At which pressure does the band gap of GeSnO2 (Cmc2_1) reach 2.28 eV, within 0.02 eV? We answer this with HSE06@PBE calculations in GPAW. Before the calculations, each structure was relaxed using rev-vdW-DF2. The choice of settings is limited to 0, 1, 2 and 4 GPa.

The first run, at 1 GPa, gives 2.17 eV. Since the value is too low and the direction is unknown, we try 2 GPa. This gives 2.07 eV. A straight line through the last two points hits the target at about -0.1 GPa. At 0 GPa, the closest available, we obtain 2.27 eV. The result lies within the tolerance, and the target of 2.28 eV is met after three runs.